**Searching over the biaxial strain in the (001) plane for a wanted volume per atom in Al5Sb3As2 (I-4m2)**

The question is at what biaxial strain in the (001) plane the volume per atom of Al5Sb3As2 (I-4m2) equals 26.91 Å³, give or take 0.02 Å³. Each run is a PBEsol calculation in VASP 6.6.1. The available settings are 0, +0.5, +1 and +1.5 %, and no others.

A first run at 0 % comes out at 26.65 Å³. The value so far is too low. Since stretching a crystal usually gives it more volume, the next setting to try is +0.5 %. It gives 26.78 Å³.

Going by a straight line through the last two results, the target should be near +1.00 %. At +1 %, the nearest setting, we get 26.91 Å³. The search ends at +1 %, where 26.91 Å³ is close enough to 26.91 Å³.

Below is a summary of the runs, in the sequence they were carried out.

```
strain (%)  volume per atom (Å³)
0                          26.65
0.5                        26.78
1                          26.91
```